## Biaxial strain in the (111) plane needed for a target density in CoGe (P2_13)

The question is which biaxial strain in the (111) plane brings the density of CoGe (P2_13) to 9.212 g/cm³, within 0.010 g/cm³. It is answered with PBEsol in GPAW. The data set covers -0.75, 0, +0.75 and +1.5 % and no other settings.

We start at 0 %. This gives 9.123 g/cm³. The last value was too low. It is known that stretching a crystal usually lowers its density. The next run therefore uses -0.75 %, and the result is 9.206 g/cm³. That is within the tolerance. In total the search took two runs.